# Selecting from crystals that contain germanium a crystal with a required formation energy

Which of 12 crystals that contain germanium has a formation energy of -1.968 eV/atom, within 0.090 eV/atom? To find out, the formation energy was calculated for one candidate after another with PBE+U in VASP 6.6.1. The table below lists the volume per atom of each candidate, taken from earlier calculations.

| candidate | structure | volume per atom (Å³) |
|---|---|---|
| VTlGe2O6 | C2/c | 13.6 |
| Mg2CrGeO5 | P4/nmm | 11.8 |
| EuGa2Fe6Ge4 | P6/mmm | 14.3 |
| SrMnGe2O7 | Cmcm | 14.3 |
| Sr2CrGe2O8 | P4bm | 15.3 |
| YFeGe2O7 | C2/m | 12.8 |
| Eu4PdGe12 | I4/mmm | 21.2 |
| GdIn2Rh4Ge4 | I-42m | 19.1 |
| GdPt2Ge | Pnma | 18.9 |
| TlFeGeO4 | P2_13 | 19.4 |
| Sr2MnGe2O8 | P4bm | 15.1 |
| Gd4Ru7Ge6 | Im-3m | 17.6 |

Previous results indicate that, for crystals that contain germanium, those with a larger volume per atom tend to have a higher formation energy as well. I used this to select the candidates.

I began with Mg2CrGeO5, which gives -2.399 eV/atom.

The result falls short of the target, so VTlGe2O6 was chosen for its larger volume per atom (13.6 Å³). It gives -2.009 eV/atom.

This is within the tolerance, so this crystal is the one that was being looked for.